This page records a search for the strain along [001] under uniaxial stress that brings the uniaxial stress of Sb2Se3 (Pnma) to -0.4 GPa (tolerance 0.1 GPa), using rVV10 in the unnamed code. Runs are possible at -2, -1, +1 and +2 % and at no other settings.

I began with +2 % and got 0.6 GPa.
The result so far is too high. Since more stretching needs more tensile stress, I moved to +1 %, which gives 0.3 GPa.
By a straight line through the two latest results the target lies at about -1.3 %. At -1 %, the closest available, I get -0.4 GPa.
That is close enough to -0.4 GPa, so I ended the search here.